# Searching among crystals of three elements for a chosen minimum direct gap

The question here is which of 14 crystals of three elements has a minimum direct gap of 1.223 eV, within 0.040 eV. The minimum direct gap is calculated with optB88-vdW in SIESTA 5.4.2, one candidate at a time. The geometries used here come from an earlier relaxation with r2SCAN+D3(BJ). The following table gives the known mean atomic mass for every candidate.

```
candidate  structure  mean atomic mass (u)
Ga8Se5S3          Cm                  65.6
GaInS2        P6_3mc                  62.2
Sn2Se3S           Pc                  84.4
AsPO4           Pnma                  28.3
W2SeS3          Imm2                  90.5
WMoS4             Cm                  68.0
ZnSn5O6         P4mm                  62.9
GaInSe2         P3m1                  85.6
B2PN            Amm2                  16.7
Mo2SeS3         Imm2                  61.2
MgSn5O6         P4mm                  59.5
PtSn2S6         C2/m                  69.4
HfSeS         P2_1/m                  96.5
In3Se2S           Cm                  89.1
```

In earlier results for crystals of three elements, the mean atomic mass and the minimum direct gap mostly move in opposite directions, those with a higher mean atomic mass having a smaller minimum direct gap. We follow this trend in choosing.

Starting with GaInS2, we obtain 1.035 eV.

This is too low, so we turn to a crystal with a lower mean atomic mass: MgSn5O6, with 59.5 u. It gives 1.472 eV.

Since the result is too high, we move to Mo2SeS3, whose mean atomic mass of 61.2 u is higher. Its result is 1.248 eV.

This is the crystal that was sought, so the search ends here.